I looked for the biaxial strain in the (0001) plane at which RbBiF6 (R-3) has a mean nearest-neighbour distance of 2.1723 Å, within 0.0006 Å. The runs used PBE in GPAW. We can only run it at 0, +1, +2 and +3 %.

I started at +2 %. That gave 2.1706 Å.

The value so far is too low. We know that stretching a crystal usually moves its atoms apart. So I tried +3 % next. It gives 2.1735 Å.

No setting hits the target. +2 % and +3 % sit next to each other, and 2.1723 Å falls between their results. Neither is close enough. The best is +3 % at 2.1735 Å. Linear interpolation puts the target at about +2.6 %.